A target density among crystals of space group P3 that contain oxygen

Among 16 crystals of space group P3 that contain oxygen, the task is to identify a crystal whose density equals 2.885 g/cm³ within 0.060 g/cm³. Each candidate in turn is calculated with PBE in CP2K.

For all candidates the mean atomic mass is available in advance, as shown below.

```
candidate     mean atomic mass (u)
SiGe2SnO8                     35.0
Si2GeCO8                      22.4
Si3GeO8                       23.7
Si2SnCO8                      26.2
BaLi2MgAsPO8                  29.2
WSiGe2O8                      40.4
Si2GeSnO8                     31.3
HfSi2GeO8                     36.3
ZrSi2GeO8                     29.0
TiSi2SnO8                     29.2
WSi2GeO8                      36.7
Li2MgPbAsPO8                  34.2
ZrSiGe2O8                     32.7
TiSi2CO8                      20.3
Si2GePbO8                     38.7
HfSiGe2O8                     40.0
```

Earlier results for crystals of space group P3 that contain oxygen indicate that a higher mean atomic mass mostly goes together with a higher density. The choice of candidates was based on this.

The first calculation is made for Li2MgPbAsPO8 and gives 4.783 g/cm³. With the result too high, TiSi2CO8 is chosen next for its lower mean atomic mass of 20.3 u. It gives 2.167 g/cm³. A linear estimate from the two most recent results places the target near a mean atomic mass of 24.1 u. Among the crystals left, Si3GeO8, with 23.7 u, is closest and yields 2.387 g/cm³. A straight line through the last two results puts the target at a mean atomic mass of about 31.4 u. Of the remaining candidates, Si2GeSnO8 comes nearest, with 31.3 u, and it gives 2.854 g/cm³. This crystal therefore meets the target of 2.885 g/cm³, and no further candidates need to be examined.